Searching crystals that contain nickel for a target effective electron mass

One candidate at a time, calculations with PBEsol in VASP determine the effective electron mass until one of 14 crystals that contain nickel gives 2.46 mₑ within 0.10 mₑ. Earlier calculations give the band gap of each candidate, as the following table lists.

```
candidate	structure	band gap (eV)
Na2CrNiF7	Imma	1.109
Hf2NiPtSn2	R3m	0.589
Hf3TiNi4Sn4	P-43m	0.405
Zr4NiPt3Ge4	R3m	0.886
NiSiBi2O6	R3	1.081
Ta2NiO6	P4_2/mnm	0.757
Hf4Ni4Si3Pb	P-43m	0.564
CsLiNiF6	F-43m	1.591
TiNiSi	half-Heusler	0.762
TiNiO3	R3c	0.956
Sr2NiPtO6	P-3m1	0.754
TiNi4SiO8	F-43m	0.741
BaNi2N2O8	R-3	1.170
Zr2NiPtSn2	R3m	0.685
```

Among crystals that contain nickel, a larger band gap mostly goes with a larger effective electron mass, according to earlier results. The search uses this to choose candidates.

1. A calculation for Zr4NiPt3Ge4, the first candidate, gives an effective electron mass of 1.25 mₑ.
2. The value is too low, so Na2CrNiF7, with a larger band gap of 1.109 eV, comes next and gives 2.42 mₑ.

This matches the target of 2.46 mₑ, and the search ends after two runs.